Among 8 films with (11-20) faces that contain arsenic, I looked for one with a surface energy of 0.796 J/m² (within 0.020 J/m²), calculating candidates one by one with SevenNet-0+D3(BJ) in SevenNet 0.13.0.

Listed here is the mean nearest-neighbour distance of each candidate, as obtained in earlier calculations.

```
candidate           crystal structure    film  mean nearest-neighbour distance (Å)
GaInAsP(11-20)                   P3m1   4.1 Å                               2.4160
AlGa4As5(11-20)                   R3m   8.1 Å                               2.4355
Ga2AsP(11-20)                     R3m   3.9 Å                               2.3576
Ga5As3P2(11-20)                   R3m   3.9 Å                               2.3797
AlGa3Sb2As2(11-20)               P3m1  10.5 Å                               2.4999
B2SbAs(11-20)                    P3m1   3.6 Å                               2.0583
Al2AsP(11-20)                    P3m1   7.8 Å                               2.3695
Al5As2P3(11-20)                   R3m   5.9 Å                               2.3502
```

Among films with (11-20) faces that contain arsenic, a larger mean nearest-neighbour distance has generally gone together with a lower surface energy in earlier results. The selection here is guided accordingly. The first candidate is B2SbAs(11-20), with a calculated surface energy of 1.166 J/m². That is too high, so the next candidate should have a larger mean nearest-neighbour distance: Al5As2P3(11-20), at 2.3502 Å. It gave 0.995 J/m². The value is too high. Moving to a larger mean nearest-neighbour distance, the next candidate was AlGa4As5(11-20), with 2.4355 Å, and it gave 0.802 J/m². With this result, the crystal sought has been found, after three runs.